### GeO2 (rutile): mean nearest-neighbour distance against strain along [001] under uniaxial stress

We seek the strain along [001] under uniaxial stress at which GeO2 (rutile) has a mean nearest-neighbour distance of 1.8914 Å, to within 0.0010 Å. The mean nearest-neighbour distance is calculated with PBEsol using Quantum ESPRESSO 7.5. Consider only -1.5, -0.75, 0, +0.75 and +1.5 %, since runs at any other setting are not possible here.

The first run, at 0 %, gives 1.8854 Å.
The value so far is too low. Since stretching a crystal usually moves its atoms apart, the next setting is +0.75 %. It gives 1.8920 Å.
The tolerance is satisfied, and the search is complete.